Change in volume per atom of point defects in crystals that contain arsenic: search for a set value

Target: a change in volume per atom of -1.42 % within 0.10 %. Candidates: 14 point defects in crystals that contain arsenic. Calculations: PET-OMAD-S+D3(BJ), UPET, one at a time.

The table lists the distance to the site's neighbours of each candidate as obtained in earlier calculations.

| candidate | crystal structure | defect | mean distance to neighbours (Å) |
|---|---|---|---|
| GaInAs2 | Cm | Cd-doped, cell of 24 atoms | 2.5627 |
| GaBAs2 | R3m | Si-doped, cell of 28 atoms | 2.3109 |
| Al7GaAs4P4 | Pmm2 | 12.5% Ge | 2.3981 |
| Mg3AsP | Pmm2 | Sb-doped, cell of 30 atoms | 2.7543 |
| AlAs | wurtzite | Se-doped, cell of 36 atoms | 2.5180 |
| MgGa2SnAs4 | I-42m | Cd-doped, cell of 40 atoms | 2.5913 |
| AlBAs2 | R3m | S-doped, cell of 28 atoms | 1.9559 |
| In2AsP | P-4m2 | Se-doped, cell of 24 atoms | 2.6954 |
| GaIn2AsP2 | P3m1 | Pb-doped, cell of 24 atoms | 2.6798 |
| Al4Sb2AsP | P-42m | Cd-doped, cell of 32 atoms | 2.6390 |
| Ga3In2As4P | I-4m2 | 12.5% Se | 2.6026 |
| Al6Sb3As2P | P31m | 5.56% Se | 2.5285 |
| AlGaIn2As4 | R3m | Hg-doped, cell of 32 atoms | 2.5785 |
| InAs | zinc blende | Ga-doped, cell of 32 atoms | 2.4564 |

Among point defects in crystals that contain arsenic, a larger distance to the site's neighbours has mostly gone with a larger change in volume per atom in earlier results. The choice of candidate follows this trend. For Se-doped In2AsP, the first candidate, the change in volume per atom is 1.52 %. Since the last result is too high, the next candidate has a smaller distance to the site's neighbours: Si-doped GaBAs2, at 2.3109 Å, giving -0.56 %. Above the target, so the choice moves to a smaller distance to the site's neighbours. S-doped AlBAs2 (1.9559 Å) gives -1.44 %. This meets the target of -1.42 %, so the search ends with this crystal.